## Looking through crystals of space group I4/mmm that contain oxygen for a given maximum atomic spin moment

The question is which of 10 crystals of space group I4/mmm that contain oxygen has a maximum atomic spin moment of 6.9 μB, within 0.2 μB. I calculated the maximum atomic spin moment for one candidate at a time, with r2SCAN in the unnamed code. Here is the mean nearest-neighbour distance of each candidate, taken from earlier calculations.

<table>
<tr><th>candidate</th><th>mean nearest-neighbour distance (Å)</th></tr>
<tr><td>VPb2O4</td><td>2.12</td></tr>
<tr><td>Gd2SbO2</td><td>2.51</td></tr>
<tr><td>Ta2FeRuPb4O12</td><td>2.12</td></tr>
<tr><td>La2MoO2</td><td>2.64</td></tr>
<tr><td>Gd2CuO4</td><td>2.13</td></tr>
<tr><td>VO2</td><td>1.76</td></tr>
<tr><td>La2NiO4</td><td>2.13</td></tr>
<tr><td>Nd2CuO4</td><td>2.16</td></tr>
<tr><td>Ba2Fe2Se2Cl2O</td><td>2.69</td></tr>
<tr><td>Ca2VO4</td><td>2.00</td></tr>
</table>

For crystals of space group I4/mmm that contain oxygen, earlier results link the two properties. Those with a larger mean nearest-neighbour distance mostly have a larger maximum atomic spin moment. I picked candidates on that basis.

Ta2FeRuPb4O12 came first. Its maximum atomic spin moment is 3.7 μB. The value is too low. Next came Gd2SbO2, with a larger mean nearest-neighbour distance of 2.51 Å. That gives 6.9 μB. Gd2SbO2 meets the target with 6.9 μB. That took two runs.